The task is to find the biaxial strain in the (100) plane at which CaClF (P4/nmm) has a mean nearest-neighbour distance of 2.5528 Å, to within 0.0007 Å. The calculations use AM05 in SIESTA. Keep in mind that runs are possible only at 0, +1.2, +2.4 and +3.6 %.

We begin with +3.6 %, which gives 2.5389 Å. The first run used a setting at one end of the range, and its value came out too low. That leaves only settings on one side, so the next run uses +1.2 %, which gives 2.5474 Å. From the last two runs, a straight line suggests -0.3 %. We take the nearest available setting, 0 %, and obtain 2.5528 Å. This is close enough to 2.5528 Å, so the search is complete after three runs.